# Which pressure gives GeSn2Pb3 (P3m1) the wanted lattice parameter c

The target was a lattice parameter c of 11.713 Å for GeSn2Pb3 (P3m1), within 0.020 Å, reached by varying the pressure. The calculations used PET-OMat-S in UPET 0.3.1. Runs were possible only at 0, 2, 4 and 6 GPa.

The first run, at 2 GPa, gave 11.522 Å.

It is known that pressure usually shortens the lattice parameters. Because the current value was too low, 0 GPa was chosen next. It gave 11.723 Å. The tolerance was met at this point, and the search for 11.713 Å was complete.